Finding a wanted maximum gap near the Fermi level among point defects in crystals that contain tellurium

The aim is to find, among 11 point defects in crystals that contain tellurium, one with a maximum gap near the Fermi level of 0.32 eV ± 0.02 eV. Candidates are calculated one by one with PBE+D3(BJ) in VASP 6.6.1. The table below lists the distance to the site's neighbours of each candidate from earlier calculations.

\begin{tabular}{lrrr}
\hline
candidate & crystal structure & defect & mean distance to neighbours (Å) \\
\hline
Sb4Te3Se3 & P1 & P-doped, cell of 30 atoms & 2.8693 \\
Mo2TeSe2S & P3m1 & Sb-doped, +1.5\% biaxial strain in the (0001) plane, cell of 24 atoms & 2.7788 \\
CdMoTeO6 & P-42\_1m & Cu-doped, cell of 36 atoms & 2.0134 \\
Al4TeSe2S & P3m1 & Si-doped, +0.75\% biaxial strain in the (0001) plane, cell of 32 atoms & 2.4328 \\
Bi2Te3 & R-3m & 7.14\% Pb & 3.1992 \\
Sc2BiSbTe2Se4 & P1 & P-doped, cell of 30 atoms & 2.6439 \\
In2TeSe & R3m & 7.14\% Zn, −4.5\% biaxial strain in the (0001) plane & 2.6276 \\
BiSb3Te2Se4 & Pm & Pb-doped, cell of 30 atoms & 2.9438 \\
Sb2Te2Se & R-3m & I-doped, cell of 35 atoms & 3.1808 \\
Hg3TeS2 & C2 & Se-doped, cell of 24 atoms & 2.5478 \\
Ga2TeSe & Cm & I-doped, cell of 36 atoms & 2.8436 \\
\hline
\end{tabular}

For point defects in crystals that contain tellurium, a larger distance to the site's neighbours mostly goes with a smaller maximum gap near the Fermi level. The choice of candidate follows this. We start with Bi2Te3 with 7.14% Pb, which gives 0.29 eV. The result falls short of the target. We move to I-doped Sb2Te2Se, with a smaller distance to the site's neighbours of 3.1808 Å, and get 0.21 eV. I-doped Sb2Te2Se did not follow the expected trend. Its result moved away from the target, so the distance to the site's neighbours does not explain everything. The search continues. To bring the value up, a crystal with a smaller distance to the site's neighbours is chosen. This is Pb-doped BiSb3Te2Se4 (2.9438 Å), which gives 0.32 eV. This crystal matches the target. No further candidates are needed.